Search among crystals that contain arsenic for a target maximum zone-centre phonon frequency without LO shift

Which of 11 crystals that contain arsenic has a maximum zone-centre phonon frequency without LO shift of 819.1 cm⁻¹, within 20.0 cm⁻¹? The maximum zone-centre phonon frequency without LO shift is calculated with LDA in CP2K, one candidate at a time. For each candidate, previous calculations provide the volume per atom, as shown below.

```
candidate              volume per atom (Å³)
AlGaSbAs (I2_12_12_1)                25.029
Al4As3P (Amm2)                       21.719
B4AsN3 (P-43m)                        7.475
CuBiAsCl (P3m1)                      25.901
Ga3InSb3As (Cm)                      27.712
B5As2P3 (R3m)                        12.066
AlIn3As4 (P-43m)                     26.146
AlGaBiAs (I2_12_12_1)                26.118
Ca3AsI3 (Pm-3m)                      32.076
AlBSbAs (Pmm2)                       20.030
GaAl3As4 (P-4m2)                     22.300
```

Among crystals that contain arsenic, a larger volume per atom has in earlier results mostly gone with a lower maximum zone-centre phonon frequency without LO shift. The search makes use of this.

Starting with AlBSbAs, the result is 567.9 cm⁻¹. The value lies below the target. The next candidate has a smaller volume per atom: B5As2P3, at 12.066 Å³, which gives 810.7 cm⁻¹. The crystal therefore meets the requirement, and the search stops after two runs.